Among 12 crystals of space group P3m1, I looked for one with a transverse speed of sound of 2.8 km/s, within 0.1 km/s, calculating one at a time with PBEsol in VASP 6.6.1.

The mean atomic mass was already known for every candidate, as listed below.

```
candidate,mean atomic mass (u)
AlB2As3,45.56
Mg3CdTeS3,51.14
LuYO3,62.37
Hg3SeS2,124.14
Ga3AsP2,57.67
MgCd2Te3,105.32
BaTiTe3,113.60
Al2InP2N,40.79
CuAsS2,50.65
Ga3In3AsP5,65.29
Hg3Te2S,148.17
Ga3As2P,65.00
```

For crystals of space group P3m1, previous results suggest that the mean atomic mass and the transverse speed of sound mostly move in opposite directions. Candidates with a higher mean atomic mass should therefore have a lower transverse speed of sound, and I chose on that basis. I started with Mg3CdTeS3, which gave 2.1 km/s. The value was below the target. Going to a lower mean atomic mass meant Al2InP2N, at 40.79 u, which gave 3.5 km/s. Drawing a straight line through the last two points suggests a mean atomic mass of roughly 45.97 u. The closest remaining candidate is AlB2As3, at 45.56 u, which gave 3.9 km/s. Against the rule of thumb, AlB2As3 took the result further from the target, which shows that the mean atomic mass isn't all that matters. With the result too high, CuAsS2 came next because of its higher mean atomic mass (50.65 u). It gave 2.8 km/s. This one fits, and the search ended after four runs.